## Locating a crystal of a given band gap among sheets that contain gallium

We ask which of 10 sheets that contain gallium has a band gap of 0.81 eV, within 0.08 eV, and calculate the band gap one candidate at a time with LDA in SIESTA 5.4.2. Each candidate already has a calculated mean nearest-neighbour distance, shown in the table.

```
candidate,form,mean nearest-neighbour distance (Å)
Ga6Te3SeS2,single layer,2.44
AlGaTeSe,single layer,2.50
GaCuI4,single layer,2.76
Ga6Te3Se2S,single layer,2.46
GaInS2,2 layers,2.43
GaIn2Se3,single layer,2.51
GaInTeSe,2 layers,2.60
GaIn3SeS3,single layer,2.46
GaSbTeSe2,2 layers,2.76
Ga5InSe4S2,single layer,2.41
```

Earlier results for sheets that contain gallium show that those with a larger mean nearest-neighbour distance mostly have a smaller band gap. This guides the choice of candidates.

1. The search starts with Ga5InSe4S2 and yields 2.07 eV.
2. Since the value lies above the target, we choose a larger mean nearest-neighbour distance and calculate GaInTeSe (2.60 Å), which gives 0.79 eV.

This crystal meets 0.81 eV, and the search concludes.